Identifying a crystal with the target surface energy among films that contain gallium

Candidates from 10 films that contain gallium are calculated one by one with PBEsol in VASP 6.6.1 until one has a surface energy of 0.425 J/m² within 0.040 J/m². The mean nearest-neighbour distance of each candidate, known from earlier calculations, is listed below.

```
candidate          crystal structure    film  mean nearest-neighbour distance (Å)
AlGa2AsP2(11-20)                P3m1   5.9 Å                                2.357
ScAl2Ga3N6(10-10)               P31m   4.8 Å                                1.855
AlGa2InSb4(11-20)               P3m1  11.0 Å                                2.662
TiGaSb(100)                     Fdd2   5.3 Å                                2.597
Ga5Sb2As2P(11-20)                R3m   4.1 Å                                2.414
GaInN2(100)                   Pmn2_1   8.4 Å                                1.955
LiGaO2(001)                 P4_12_12   9.6 Å                                1.834
Ga3SbAs2(100)                  I-4m2   4.1 Å                                2.439
GaIn4As5(100)                    I-4  19.0 Å                                2.575
AlGa2InP4(010)                    Cm   3.9 Å                                2.314
```

Previous results for films that contain gallium link a larger mean nearest-neighbour distance mostly to a lower surface energy, and the choice is based on this. The first candidate, AlGa2InP4(010), gives 0.634 J/m². Being too high, the result calls for a larger mean nearest-neighbour distance. Ga3SbAs2(100), with 2.439 Å, gives 0.519 J/m². From the last two results, a straight line suggests a mean nearest-neighbour distance of about 2.541 Å. GaIn4As5(100), with 2.575 Å, is nearest among the rest and gives 0.789 J/m². The result for GaIn4As5(100) runs against the rule of thumb and lies further from the target, so more than the mean nearest-neighbour distance matters. We continue. Since the result is too high, we turn to a larger mean nearest-neighbour distance and take AlGa2InSb4(11-20) (2.662 Å). It gives 0.453 J/m². The search therefore ends here, with this crystal as the one sought.